# Finding the share of N replaced by C that gives ZrHfN2 (C2/m) a chosen lattice parameter a

At which share of N replaced by C does ZrHfN2 (C2/m) have a lattice parameter a of 10.611 Å, within 0.003 Å? Calculations with PET-OMAD-S in UPET 0.3.1 provide the answer. Runs exist for 0, 6.25, 12.5 and 25 % and for no other settings, so the question has to be answered on this grid.

The search begins at 25 %, where the value is 10.665 Å. Since the first run, made at the end of the range, gave a value that was too high, every setting that could lower it lies on the same side. We take 12.5 % next and find 10.626 Å. The linear estimate from the last two runs is about 7.7 %. The nearest available setting is 6.25 %, and there the value is 10.613 Å. This is within the tolerance of the target, so the search ends here.